It was to be determined which of 11 crystals of space group P2/m has a bulk modulus of 269 GPa within 8 GPa. Candidates were calculated one after the other using UPET at the PET-OMat-S level.

The candidates are listed below together with their mean nearest-neighbour distance, taken from earlier calculations.

| candidate | mean nearest-neighbour distance (Å) |
|---|---|
| Al3In3Ni2 | 2.649 |
| ZrHf2TiN4 | 2.234 |
| Sn4Te2SeS | 3.035 |
| CoNi2Pt | 2.573 |
| VPdTe2S2 | 2.481 |
| Ag2Au2Pt | 2.870 |
| Co4NiCu2Ir | 2.517 |
| HfTi2NbN4 | 2.163 |
| Cr3CoAs4 | 2.471 |
| Mg5Hg | 3.032 |
| Al5Co | 2.615 |

Earlier results for crystals of space group P2/m show that those with a larger mean nearest-neighbour distance mostly have a lower bulk modulus. This is used to guide the choice of candidates.

The search was started with CoNi2Pt. Its bulk modulus was found to be 179 GPa.

A result below the target was obtained, so ZrHf2TiN4 was selected, having a smaller mean nearest-neighbour distance of 2.234 Å. The calculation gave 244 GPa.

Since the last result was too low, a candidate with a smaller mean nearest-neighbour distance was taken. For HfTi2NbN4 (2.163 Å), 263 GPa was obtained.

This crystal is therefore the one that was sought, and the search is ended.